I am searching 15 crystals that contain oxygen for a density of 2.62 g/cm³, within 0.10 g/cm³, calculating one candidate at a time with LAK in VASP.

The mean atomic mass is already known for every candidate and is listed below.

```
candidate          structure  mean atomic mass (u)
ScTaSn2O6              Fm-3m                 55.93
SrZrO3                  P4mm                 45.37
BaTiO3                  Amm2                 46.64
ZrO2                fluorite                 41.07
BaSrScSbO6                R3                 48.77
NaLaZr2O6             P4/mmm                 44.03
MgZnO2                   R3m                 30.42
ZrHfO4                 I-4m2                 55.62
AgNO3                   R-3c                 33.97
Na2PdO6                  R-3                 27.60
Ag6SbAsO8                P23                 60.74
LuYAl2O6              P4/mmm                 41.38
SrPbO3      cubic perovskite                 68.56
KO                     P-62m                 27.55
Sr2TiSnO6              Fm-3m                 43.78
```

Previous results for crystals that contain oxygen link a higher mean atomic mass with a higher density in most cases, and I choose the next candidate with that in mind.

The first candidate is NaLaZr2O6, and its density comes out as 5.14 g/cm³.

Too high. I moved to KO, whose mean atomic mass is lower (27.55 u), and got 2.56 g/cm³.

Good enough: this crystal meets the target, and it took two runs.